The question is which of 13 films that contain silicon has a work function of 3.338 eV. A tolerance of 0.060 eV is allowed. Each candidate is calculated one at a time with PBE in GPAW. Each candidate's mean nearest-neighbour distance was calculated before. The values are listed here.

| candidate | crystal structure | film | mean nearest-neighbour distance (Å) |
|---|---|---|---|
| ScNbSi2(100) | Pmn2_1 | 7.4 Å | 2.520 |
| SrSi2(001) | P4_332 | 4.9 Å | 2.627 |
| ScZrHf2Si4(100) | – | 11 Å, Sc at the surface | 2.609 |
| NiRuSiGe(100) | P2_1 | 9.4 Å | 2.412 |
| VCo2NiSi2(100) | Pmn2_1 | 5.4 Å | 2.284 |
| WMo2Si6(001) | C222 | 6.6 Å | 2.538 |
| TiSi2(001) | Fddd | 10.7 Å | 2.527 |
| VWSi4(100) | C2/m | 11.8 Å | 2.537 |
| AlSiSn2(100) | – | 11 Å, Al at the surface | 2.851 |
| Ba3Al3SiGe2(10-10) | R32 | 8.7 Å | 2.836 |
| Co2SiGe(100) | P2_1 | 13.6 Å | 2.341 |
| GeSiC2(110) | P4/mmm | 4.2 Å | 2.041 |
| TaSiAs(100) | P4/nmm | 3.5 Å | 2.485 |

We limit the rule to films that contain silicon. For these, earlier results show that a larger mean nearest-neighbour distance mostly means a smaller work function. The next candidate is chosen accordingly. The first candidate is ScZrHf2Si4(100). Its work function comes out as 3.564 eV. The result lies above the target. So we move to a larger mean nearest-neighbour distance. Ba3Al3SiGe2(10-10), with 2.836 Å, gives 3.285 eV. That is the crystal we wanted. The search took two runs.